The degree of spin polarisation near the Fermi level of crystals that contain manganese: a search for a given value

Calculations with PW91 in SIESTA 5.4.2 are performed on one candidate at a time to find which of 15 crystals that contain manganese has a degree of spin polarisation near the Fermi level of 99 %, within 2 %. The crystal structures had previously been relaxed with PBE.

The mean atomic mass is already known for each candidate and is listed in the following table.

| candidate | mean atomic mass (u) |
|---|---|
| ScMn5Sn2C2 (I4/mmm) | 58.1 |
| MnGaNiSn (F-43m) | 75.5 |
| MnFe6Pt (Cmmm) | 73.1 |
| MnWF6 (R-3) | 44.1 |
| MnNi2Sb (Heusler) | 73.5 |
| Mn6NiIrN2 (Fm-3m) | 60.9 |
| MnFeNiPd (Pmmm) | 69.0 |
| MnCoNi2 (Pmmm) | 57.8 |
| Mn2CoPd (P4/mmm) | 68.8 |
| MnMoN2 (P-6m2) | 44.7 |
| MnAlNiSn (F-43m) | 64.8 |
| MnInNiSn (F-43m) | 86.8 |
| MnAlAu2 (Heusler) | 119.0 |
| MnPd2Sb (Heusler) | 97.4 |
| Mn2NiAg (P4/mmm) | 69.1 |

Among crystals that contain manganese, a higher mean atomic mass has been found in earlier results to go mostly with a lower degree of spin polarisation near the Fermi level, and the selection was guided accordingly.

The first crystal examined is MnFeNiPd, and its degree of spin polarisation near the Fermi level is 63 %. The result lies below the target. Accordingly, MnWF6, whose mean atomic mass of 44.1 u is lower, is calculated next and gives 100 %. This crystal meets the target within the tolerance and is thus the one being looked for.